We seek, among 12 crystals of the CsCl type, a crystal whose volume per atom is 12.4 Å³ to within 0.4 Å³. Each candidate is calculated in turn using PBEsol+D4 in VASP.

The mean atomic mass is already known for each candidate:

| candidate | mean atomic mass (u) |
|---|---|
| AlNi | 42.8 |
| NaCl | 29.2 |
| SnTe | 123.2 |
| WS | 108.0 |
| PbS | 119.6 |
| YCu | 76.2 |
| TaTe | 154.3 |
| TiPd | 77.1 |
| ZnCu | 64.5 |
| AlRu | 64.0 |
| InPd | 110.6 |
| TiCo | 53.4 |

For crystals of the CsCl type, earlier results indicate that the volume per atom is mostly larger where the mean atomic mass is higher. The choice of candidates follows this trend.

A first calculation, for TiPd, yields a volume per atom of 15.2 Å³.

This result is too high. A crystal with a lower mean atomic mass is tried next. That is TiCo, with a mean atomic mass of 53.4 u. It gives 12.5 Å³.

The result meets the target of 12.4 Å³, so this is the crystal that was looked for.